**Which of the crystals of 5 elements meets a target Debye temperature**

The aim is to find, among 13 crystals of 5 elements, one with a Debye temperature of 396.0 K, within 10.0 K. Candidates are calculated one by one with PET-OMat-S in UPET 0.3.1. Known mean atomic masses of the candidates:

| candidate | mean atomic mass (u) |
|---|---|
| Al5GaAsPN4 (P3) | 30.5 |
| ZnInCdCuS4 (I-4) | 60.5 |
| BaSrVSbO6 (F-43m) | 49.4 |
| ZrHfTiAlN (Pmma) | 71.7 |
| CdCuAgSiTe4 (I-4) | 102.8 |
| Al3In5Sb6AsP (Pm) | 93.2 |
| Al2Ga3In4BSb10 (C2) | 97.5 |
| MgZnCd2Te3Se (Pm) | 97.0 |
| SrNiWPbO6 (F-43m) | 63.3 |
| AlIn3SbAsP2 (Pmm2) | 78.8 |
| Mn2CoCuGeSn (P3m1) | 70.6 |
| Ga4BiSbAsP (Cm) | 89.4 |
| LiCdAgSiSe4 (I-4) | 71.4 |

The choice draws on earlier results for crystals of 5 elements: there, a higher mean atomic mass usually comes with a lower Debye temperature.

First calculated is Ga4BiSbAsP: 250.5 K. The value falls short of the target, which points to a lower mean atomic mass. SrNiWPbO6, with 63.3 u, gives 397.1 K. That matches the target of 396.0 K, so this is the crystal sought. The search ends after two runs.